This section finds the strain along [0001] under uniaxial stress at which the transverse strain of CrB2 (P6/mmm) comes to -0.12 %, within 0.02 %, using calculations with rVV10 in VASP. Calculations are available only at -1, -0.5, +0.5 and +1 %.

The first run, at -1 %, gives 0.18 %. The value found up to this point is too high. A crystal that is stretched in one direction usually shrinks across it, so the search moves to -0.5 %, where the result is 0.09 %.

The last two runs, joined by a straight line, point to about +0.67 %. The nearest setting on offer is +0.5 %. It gives -0.09 %. The last step helped but fell short, so +1 %, further on, comes next. It yields -0.17 %. Since +0.5 % and +1 % are neighbouring settings whose results bracket the target of -0.12 %, and neither is within the tolerance, no setting fits. The best available is +0.5 %, giving -0.09 %. Joining the two results by a straight line suggests about +0.69 %.

The runs are listed here in the order in which they were made.

| strain (%) | transverse strain (%) |
|---|---|
| -1 | 0.18 |
| -0.5 | 0.09 |
| 0.5 | -0.09 |
| 1 | -0.17 |